Search for a target ionisation energy among films that contain oxygen

We looked for an ionisation energy of 4.81 eV, within 0.20 eV, among 13 films that contain oxygen. One candidate at a time was calculated with PBEsol in VASP.

The table below lists the mean nearest-neighbour distance of each candidate, taken from earlier calculations.

```
candidate        crystal structure    film  mean nearest-neighbour distance (Å)
AlGaO3(100)                   C2/m  11.7 Å                               1.8437
Y2O3(0001)                    R-3c  12.5 Å                               2.1711
BiVO4(110)                I4_1/amd  10.3 Å                               1.8073
GeSnO4(100)                  I-4m2   3.9 Å                               1.8643
SiO2(001)                 P4_12_12   8.8 Å                               1.5921
YScO3(11-20)                   R3c   5.5 Å                               2.0667
Cs2O(11-20)                   R-3m  12.4 Å                               2.6808
InCuO2(11-20)                 P3m1   6.9 Å                               1.9668
InAgO2(11-20)                 R-3m   4.9 Å                               2.0409
YCoO3(11-20)                  R-3c   5.3 Å                               1.9323
Y2Si3N4O3(100)             P-42_1m   3.8 Å                               1.7787
Sb2O3(001)                    Pccn   8.1 Å                               2.0054
ScAlMgO4(11-20)                R3m   4.9 Å                               1.8950
```

For films that contain oxygen, earlier results indicate that the ionisation energy is mostly lower where the mean nearest-neighbour distance is larger. The choice of candidates follows this trend.

The first candidate was Y2O3(0001), with an ionisation energy of 3.44 eV.

With the result below the target, we turned to InCuO2(11-20), whose mean nearest-neighbour distance of 1.9668 Å is smaller. It yielded 4.71 eV.

It is therefore the crystal that was looked for. The search required two runs.